## Searching among crystals that contain iodine for a given formation energy

This search runs through 9 crystals that contain iodine to find a formation energy of -1.17 eV/atom, allowing 0.05 eV/atom. Calculations with PET-OMat-S in UPET 0.3.1 are done for one crystal at a time. Values of the mean nearest-neighbour distance from earlier calculations are given below for all candidates.

```
candidate     structure  mean nearest-neighbour distance (Å)
Na3CrI6           P-31c                                 2.91
K2PtI3Br           Amm2                                 2.84
In2Ag2IBr2Cl       P4mm                                 2.90
Cs2ScAuI6        P4/mmm                                 3.11
FeBiI            Pmn2_1                                 2.64
CsSnIBrCl          Pmm2                                 3.11
NbAsI                Cm                                 2.63
Cs2LiSbI5Br          Pm                                 3.08
Sb2Se8I            I422                                 2.60
```

Previous results for crystals that contain iodine relate the two properties. Those with a larger mean nearest-neighbour distance mostly have a lower formation energy, and this directs the choice. The search starts with Na3CrI6, which gives -1.02 eV/atom. The value lies above the target. Next comes Cs2LiSbI5Br, which has a larger mean nearest-neighbour distance, namely 3.08 Å, and gives -1.14 eV/atom. This is the crystal sought. The search ends after two runs.